We search 11 crystals that contain boron for a density of 8.56 g/cm³, within 0.40 g/cm³. Each candidate needs its own calculation. These use PBEsol in VASP.

The following table gives the known mean atomic mass of every candidate.

```
candidate         mean atomic mass (u)
TiBN2Cl (I-4m2)                     24
MnFeB2 (Pmc2_1)                     33
TaMnB4 (Pmmm)                       47
BP (zinc blende)                    21
Ga3BSb4 (R3m)                       88
LiPt3B (P6/mmm)                    121
LaAg3B2 (P6/mmm)                    81
Cr3AlB4 (Pmmm)                      28
Sc2GaBN4 (P3m1)                     28
Pt2B (Pnnm)                        134
YNiBC (P4/nmm)                      43
```

Earlier results for crystals that contain boron show a trend. Those with a higher mean atomic mass mostly have a higher density. We use this to choose the next candidate. We start with YNiBC. The result is 6.01 g/cm³. The last result is too low. We therefore try LaAg3B2, whose mean atomic mass of 81 u is higher. This gives 8.66 g/cm³. This crystal meets the tolerance. The search ends after two runs.